The aim is to find, among 13 carbon interstitials, one with a defect formation energy of -1.68 eV ± 0.20 eV. Candidates are calculated one by one with MACE-MPA-0 in MACE.

The table below lists the maximum shift of a host atom of each candidate from earlier calculations.

```
candidate  crystal structure                            defect  max. shift of a host atom (Å)
V                        bcc  C interstitial, cell of 33 atoms                          0.400
Zr3O                  P6_322  C interstitial, cell of 25 atoms                          0.041
Zr3C2                   R-3c  C interstitial, cell of 31 atoms                          0.128
TaNbC2                  R-3m  C interstitial, cell of 29 atoms                          0.369
CoNi2S4               spinel  C interstitial, cell of 29 atoms                          1.232
Zr3CN                    R-3  C interstitial, cell of 31 atoms                          0.129
Zr2SnC              P6_3/mmc  C interstitial, cell of 33 atoms                          0.641
Cd                       hcp  C interstitial, cell of 37 atoms                          0.224
TaSiC2                  P3m1  C interstitial, cell of 37 atoms                          0.309
Hf4TiCN4                 R3m  C interstitial, cell of 31 atoms                          1.139
Ti5NbN6                 C2/m  C interstitial, cell of 37 atoms                          0.923
Sr2TiNbO6             P4/mmm  C interstitial, cell of 31 atoms                          0.945
ZrTa5C6                P-3m1  C interstitial, cell of 37 atoms                          0.401
```

In earlier results for carbon interstitials, maximum shift of a host atom and defect formation energy mostly rise together. We pick candidates with this in mind.

We start with the C interstitial in Cd, which gives 3.40 eV. To bring the value down, a crystal with a smaller maximum shift of a host atom is chosen. This is the C interstitial in Zr3O (0.041 Å), which gives -1.66 eV. This is the crystal sought. The search ends after two runs.